### Which of the crystals of three elements has the desired effective electron mass?

Calculations with PBEsol in the unnamed plane-wave code are used to identify which of 16 crystals of three elements reaches an effective electron mass of 0.85 mₑ, within 0.06 mₑ. The candidates are treated one at a time.

Earlier calculations provide the minimum direct gap of each candidate, as listed below.

```json
[
  {"candidate": "MgSiAs2", "structure": "I-42d", "minimum direct gap (eV)": 1.06},
  {"candidate": "CdSnSe2", "structure": "R3m", "minimum direct gap (eV)": 0.72},
  {"candidate": "Zr4TiO10", "structure": "R-3m", "minimum direct gap (eV)": 2.15},
  {"candidate": "KInS2", "structure": "I4/mcm", "minimum direct gap (eV)": 2.18},
  {"candidate": "Zr3HfO8", "structure": "R-3m", "minimum direct gap (eV)": 3.70},
  {"candidate": "ZrSiO4", "structure": "P2_1/c", "minimum direct gap (eV)": 2.74},
  {"candidate": "ZrSO", "structure": "P4/nmm", "minimum direct gap (eV)": 0.59},
  {"candidate": "Cd10Se9S", "structure": "Cm", "minimum direct gap (eV)": 0.50},
  {"candidate": "La5LuO9", "structure": "Cm", "minimum direct gap (eV)": 3.88},
  {"candidate": "Al4SnO8", "structure": "C2/m", "minimum direct gap (eV)": 3.59},
  {"candidate": "NbAsS4", "structure": "I-4", "minimum direct gap (eV)": 0.50},
  {"candidate": "Li3TaO4", "structure": "Pmn2_1", "minimum direct gap (eV)": 5.48},
  {"candidate": "Cs2TeCl6", "structure": "Fm-3m", "minimum direct gap (eV)": 2.78},
  {"candidate": "Si3SnO8", "structure": "P1", "minimum direct gap (eV)": 3.80},
  {"candidate": "SiGe6O8", "structure": "F-43m", "minimum direct gap (eV)": 2.47},
  {"candidate": "SiGe5N8", "structure": "Pm", "minimum direct gap (eV)": 2.47}
]
```

Among crystals of three elements, previous calculations indicate that a larger minimum direct gap usually goes with a larger effective electron mass. This trend informs which candidate to examine next.

1. Calculated first, Al4SnO8 has an effective electron mass of 0.40 mₑ.
2. With the value below the target, La5LuO9 is chosen for its larger minimum direct gap of 3.88 eV. Its result is 1.54 mₑ.
3. Since the value is too high, the next candidate should have a smaller minimum direct gap. Zr3HfO8, with 3.70 eV, gives 0.82 mₑ.

That matches the target of 0.85 mₑ, so this crystal is the one being looked for.